The aim here is to find the share of Pt replaced by Zr at which PtSi (Pnma) has a lattice parameter c of 6.1469 Å, within 0.0100 Å, using r2SCAN+SOC calculations in the unnamed plane-wave code. The permitted settings are fixed at 0, 6.25, 12.5 and 25 %, and no other values can be requested.

Starting at 0 % gives a value of 5.9440 Å. With the first run at the limit of the range giving too low a value, the remaining settings all lie on one side of it. Of these, 6.25 % is taken next. The result is 6.0332 Å. Drawing a straight line through the two most recent points suggests about 14.2 %. The closest setting that can be used is 12.5 %, yielding 6.1454 Å. The result is close enough to 6.1469 Å, and the search stops here after three runs.